Which of the sheets that contain tin has the wanted minimum direct gap

Goal: among 12 sheets that contain tin, find one whose minimum direct gap is 0.771 eV within 0.070 eV. Calculations use r2SCAN+rVV10 in VASP 6.6.1, one crystal at a time.

For each candidate, the mean nearest-neighbour distance is known from earlier calculations:

```
candidate            form  mean nearest-neighbour distance (Å)
SnO2         single layer                               2.0897
SnTe         single layer                               2.9006
NbSn2BiO6        2 layers                               2.0641
SnSe             3 layers                               2.7347
Zr2HfSnSe8       2 layers                               2.6712
SnPbTe2          2 layers                               2.9493
SnPS3        single layer                               2.1987
TiSn2Se2S4       2 layers                               2.5253
GeSnSeS          2 layers                               2.5180
SnSb2Te2Se2  single layer                               2.9001
Sc2SnSe4     single layer                               2.6709
Ge5Sn3Se4S4      2 layers                               2.5037
```

We use a trend from earlier results for sheets that contain tin: where the mean nearest-neighbour distance is larger, the minimum direct gap is mostly smaller.

The search begins with GeSnSeS. The result is 1.368 eV.

Above target. Zr2HfSnSe8 has a larger mean nearest-neighbour distance, 2.6712 Å, and gives 1.062 eV.

The linear estimate is a mean nearest-neighbour distance of about 2.8169 Å. The closest remaining candidate is SnSe, at 2.7347 Å, which gives 1.404 eV.

This breaks the rule of thumb: SnSe lands further from the target. The mean nearest-neighbour distance is only a rough guide. The search goes on. Since the result is too high, the next candidate has a larger mean nearest-neighbour distance: SnPbTe2, at 2.9493 Å, giving 0.800 eV.

The result meets the target of 0.771 eV, so this is our crystal.